**Screening crystals that contain aluminium for a target formation energy**

Which of 11 crystals that contain aluminium has a formation energy of 0.34 eV/atom, within 0.07 eV/atom, is determined by calculating the formation energy of one candidate at a time with r2SCAN in the unnamed code.

The mean nearest-neighbour distance of each candidate is known from earlier calculations and is listed below.

```
candidate,mean nearest-neighbour distance (Å)
LiAl3 (Cu3Au type),2.828
AlGa2As2N (Pm),2.161
AlGa2N3 (P6_3mc),1.917
LaAlSi (P-6m2),2.735
Al3Rh2Ru (P4/mmm),2.561
Al2Sn (antifluorite),2.877
Al3Ga3Sb5As (P3m1),2.608
AlFeAu2O4 (R-3m),2.001
AlCuPbAs2 (Pmmm),2.631
Nb4Al2CN (P-3m1),2.351
LiAlS2 (I-42d),2.305
```

Earlier results for crystals that contain aluminium show that those with a larger mean nearest-neighbour distance mostly have a higher formation energy. This guides the choice of candidates.

The first calculation, for AlGa2As2N, gives −0.39 eV/atom.

This is below the target, so a crystal with a larger mean nearest-neighbour distance is taken next: Al3Rh2Ru, with a mean nearest-neighbour distance of 2.561 Å. It gives −1.06 eV/atom.

For Al3Rh2Ru, the result departs from the target instead of approaching it. This indicates that the mean nearest-neighbour distance does not account for everything. The search continues nonetheless. As the result lies below the target, LiAl3 is chosen next for its larger mean nearest-neighbour distance of 2.828 Å. It yields −0.09 eV/atom.

The result is too low. The next candidate therefore has a larger mean nearest-neighbour distance: Al2Sn, at 2.877 Å, which gives 0.38 eV/atom.

This lies within the tolerance, which identifies this crystal as the one sought.